Selecting among crystals of space group P-4m2 a crystal with a prescribed maximum zone-centre phonon frequency without LO shift

Among 11 crystals of space group P-4m2, one is sought whose maximum zone-centre phonon frequency without LO shift equals 164.81 cm⁻¹ within 9.00 cm⁻¹. The candidates are calculated one after the other with rev-vdW-DF2 in CP2K.

The values of mean nearest-neighbour distance from earlier calculations are collected in the following table.

<table>
<tr><th>candidate</th><th>mean nearest-neighbour distance (Å)</th></tr>
<tr><td>ZrHfO4</td><td>2.07</td></tr>
<tr><td>In2AsP</td><td>2.61</td></tr>
<tr><td>SiGe3</td><td>2.45</td></tr>
<tr><td>LiInTe2</td><td>2.76</td></tr>
<tr><td>ZnCdTe2</td><td>2.74</td></tr>
<tr><td>CdZnS2</td><td>2.42</td></tr>
<tr><td>ZnCdSe2</td><td>2.54</td></tr>
<tr><td>AgInTe2</td><td>2.81</td></tr>
<tr><td>Al2SbP</td><td>2.49</td></tr>
<tr><td>Al2AsP</td><td>2.42</td></tr>
<tr><td>AlInBi2</td><td>2.85</td></tr>
</table>

The choice is guided by earlier results for crystals of space group P-4m2: where the mean nearest-neighbour distance is larger, the maximum zone-centre phonon frequency without LO shift mostly takes a smaller value.

The search begins with CdZnS2. Its maximum zone-centre phonon frequency without LO shift is calculated to be 297.25 cm⁻¹. As the value exceeds the target, the next candidate should have a larger mean nearest-neighbour distance. This is In2AsP, at 2.61 Å, which gives 283.27 cm⁻¹. Since the value is too high, a candidate with a larger mean nearest-neighbour distance is chosen, namely AgInTe2 (2.81 Å). The calculation gives 166.32 cm⁻¹. As this agrees with the target value of 164.81 cm⁻¹ within the tolerance, this crystal is the one sought.